A worked search: the mean nearest-neighbour distance of crystals that contain oxygen

Which of 12 crystals that contain oxygen had a mean nearest-neighbour distance of 1.737 Å, within 0.020 Å? To find out, we calculated the mean nearest-neighbour distance of one candidate at a time, using r2SCAN in VASP.

Before starting, we collected the known mean atomic mass of each candidate in a table.

| candidate | structure | mean atomic mass (u) |
|---|---|---|
| LaFeO3 | cubic perovskite | 48.55 |
| Be8S7O | Imm2 | 19.53 |
| CaIn2O4 | spinel | 47.67 |
| Sr3Ti2RuO9 | P4/mmm | 40.24 |
| GeO2 | P6_222 | 34.88 |
| Ba2GeSnO6 | P4/mmm | 56.20 |
| La2TeSO2 | C2/m | 78.25 |
| Li2TiSiO5 | P4/nmm | 18.87 |
| SiGePb2O8 | C2/m | 53.59 |
| Ti3NbO8 | P2/m | 30.37 |
| SrEuZrHfO6 | F-43m | 60.53 |
| Ba2HfRuO6 | Fm-3m | 65.02 |

We used a trend seen in earlier results for crystals that contain oxygen: those with a higher mean atomic mass mostly had a larger mean nearest-neighbour distance. This guided which candidate we picked.

We started with La2TeSO2. Its mean nearest-neighbour distance was 2.399 Å.

We were above the target. Following the rule of thumb, we tried Be8S7O, whose mean atomic mass of 19.53 u is lower. The result was 1.957 Å.

The last value was too high, so we looked for a lower mean atomic mass. With 18.87 u, Li2TiSiO5 fit, and it gave 1.741 Å.

Its result fell within the tolerance of the target, and we ended the search after three runs.